## Searching crystals that contain titanium for a given formation energy

The question is which of 14 crystals that contain titanium reaches a formation energy of -0.6579 eV/atom, give or take 0.1000 eV/atom. Each candidate gets its own PBEsol calculation in VASP.

From earlier calculations we already know the mean nearest-neighbour distance for every candidate. The table lists them.

| candidate | mean nearest-neighbour distance (Å) |
|---|---|
| TiCo2BiO6 (R3) | 1.96 |
| Sr2TiPbO6 (Fm-3m) | 2.14 |
| Ti3Nb2Ru5 (P2/m) | 2.64 |
| SrTi2SnO6 (P4/mmm) | 2.11 |
| Ti2TaVO8 (Cmm2) | 1.95 |
| TiTaGe2 (R-3m) | 2.57 |
| TiSi3O8 (Immm) | 1.79 |
| TiV2RuO8 (C222) | 1.91 |
| TiGa (P4/mmm) | 2.77 |
| TiNbC (P3m1) | 2.13 |
| ZrTiPt2Si2 (Pmn2_1) | 2.51 |
| TiTaRu2 (Heusler) | 2.68 |
| ZrTiSi2 (P2/m) | 2.62 |
| TiTaAlRu (P4mm) | 2.69 |

For crystals that contain titanium, a larger mean nearest-neighbour distance has mostly gone with a higher formation energy in earlier results, so that's a useful guide here. First up is TiSi3O8: -2.8362 eV/atom. Too low. Next is ZrTiPt2Si2, whose mean nearest-neighbour distance is larger at 2.51 Å, and it gives -1.1480 eV/atom. A straight line through the last two results puts the target at a mean nearest-neighbour distance of about 2.72 Å. The closest remaining candidate is TiTaAlRu, at 2.69 Å, and it gives -0.3199 eV/atom. The linear estimate from the last two results says mean nearest-neighbour distance should be about 2.62 Å. We take ZrTiSi2, with 2.62 Å, the closest left, and get -0.6286 eV/atom. So the search stops here: this crystal is the one, found after four runs.